Here we search for the strain along [010] under uniaxial stress that gives CoB (Pnma) a uniaxial stress of -3.5 GPa, with a tolerance of 0.8 GPa, by running PBE calculations in GPAW 26.7.0. Runs are available at -2.4, -1.2, +1.2 and +2.4 % and at no other settings.

A first calculation at -2.4 % yields -8.1 GPa.

A value that is too low can be corrected with some basic physics: more stretching needs more tensile stress. So we move to -1.2 %. This gives -4.0 GPa. This lies within the tolerance, so we are done.